This part of the data set looks for a crystal among 10 crystals of three elements whose density of states near the Fermi level is 0.093 states/eV per atom, to within 0.020 states/eV per atom. Candidates are calculated one after the other with PW91 in FLEUR. The geometries come from an earlier relaxation with rev-vdW-DF2 and were kept as they were for the present calculations. Each candidate's mean atomic mass was already known, and these values are collected below.

```
candidate,mean atomic mass (u)
TaReS4 (P-6m2),82.57
Zn4Se3S (Pmm2),66.31
ReWTe4 (P-6m2),146.74
Ga2Ge2S5 (P-3m1),49.45
TiSeS (P3m1),52.97
TaWTe4 (P-6m2),145.86
TaReSe4 (P-6m2),113.84
TiTeSe (P-6m2),84.81
NbWTe4 (P-6m2),131.19
Hg3SnS4 (P4/mmm),106.09
```

For crystals of three elements, earlier results show that the mean atomic mass and the density of states near the Fermi level mostly rise together, with a higher mean atomic mass usually meaning a higher density of states near the Fermi level. This pattern guided which candidates were tried.

Calculating Zn4Se3S first yields a density of states near the Fermi level of 0.144 states/eV per atom. Being above the target, this calls for a lower mean atomic mass. The next candidate is therefore TiSeS, whose mean atomic mass of 52.97 u leads to 0.227 states/eV per atom. Contrary to the rule of thumb, TiSeS took the value further from the target. The mean atomic mass evidently does not decide the outcome by itself, and the search goes on. To bring the value down, the search turns to Ga2Ge2S5, which has a lower mean atomic mass of 49.45 u. Its result is 0.094 states/eV per atom. This crystal is therefore the one the search was looking for, found after three runs.